It was to be found at which biaxial strain in the (001) plane the density of FeNi3 (Pmmn) comes to 9.055 g/cm³, within 0.020 g/cm³. For this, calculations were run with EAM in LAMMPS 22 Jul 2025. The answer has to be looked for among 0, +1, +2 and +3 %, since runs are possible at these settings only.

A value of 8.882 g/cm³ was obtained from the first run, at +2 %. It is known that stretching a crystal usually lowers its density. With the current value too low, the search was therefore moved to +1 %, where 9.006 g/cm³ was found.

The last step went the right way but not far enough, so 0 %, further on, was run next. It gave 9.130 g/cm³. No setting was found that meets the tolerance. The target of 9.055 g/cm³ lies between the results for the neighbouring settings 0 % and +1 %, but neither is close enough. The closest is +1 %, with 9.006 g/cm³. A straight line between the two results reaches the target at about +0.6 %.